### A target effective hole mass among crystals of two elements

The search covers 9 crystals of two elements, looking for an effective hole mass of 1.13 mₑ give or take 0.10 mₑ. Each candidate is calculated in turn, with revPBE in GPAW. Crystal structures were relaxed with PBE before these calculations. From earlier calculations, the candidates have the following values of band gap.

```
candidate  structure  band gap (eV)
B2Te5           I4/m           0.90
Cs2Te3        Cmc2_1           0.56
SiC7           P-43m           2.74
GeC7           P-43m           2.48
SnC7           P-43m           1.49
CdS           P6_3mc           1.19
RhF3            R-3c           0.79
In2Te5          I4/m           1.10
Cs2Se3        Cmc2_1           0.84
```

In earlier results for crystals of two elements, the effective hole mass was mostly smaller where the band gap was larger. This rule, limited to crystals of two elements, informs the selection.

CdS is calculated first and gives 0.34 mₑ. The result falls short. Choosing a smaller band gap leads to Cs2Te3 (0.56 eV), which gives 1.13 mₑ. This is the crystal in question, and the search ends.